The question is which of 12 crystals that contain silver has a formation energy of -0.226 eV/atom, within 0.040 eV/atom. We calculate the formation energy with r2SCAN-L in VASP, one candidate at a time. The table below lists the mean nearest-neighbour distance of each candidate, taken from earlier calculations.

\begin{tabular}{lrr}
\hline
candidate & structure & mean nearest-neighbour distance (Å) \\
\hline
Ga2Cu3Ag & P3m1 & 2.605 \\
Al5Ag & C2/m & 2.822 \\
AgAuPd2Sn & P3m1 & 2.717 \\
Zn2AlAgS4 & I-42m & 2.312 \\
AlAg2BSe4 & I-4 & 2.273 \\
Cu3AgPt2 & P3m1 & 2.626 \\
MgScAg2 & Heusler & 2.912 \\
Ag3Sn & P6\_3/mmc & 2.978 \\
CdCuAgGeTe4 & I-4 & 2.646 \\
SrAgO2 & P4/mmm & 2.256 \\
ZnAlCdAgS4 & I-4 & 2.340 \\
Al4Ni3Ag & Cmmm & 2.536 \\
\hline
\end{tabular}

Earlier results for crystals that contain silver show that those with a larger mean nearest-neighbour distance mostly have a higher formation energy. We use this to guide the choice of candidates. A first run for Al5Ag yields 0.040 eV/atom. The result is above the target, which points to a crystal with a smaller mean nearest-neighbour distance. Next is AgAuPd2Sn (2.717 Å), giving -0.180 eV/atom. A linear estimate from the two most recent results gives a mean nearest-neighbour distance of about 2.695 Å. The nearest remaining crystal is CdCuAgGeTe4, with 2.646 Å, and it gives -0.203 eV/atom. The result lies close enough to -0.226 eV/atom, which makes this crystal the one we wanted. The search ended after three runs.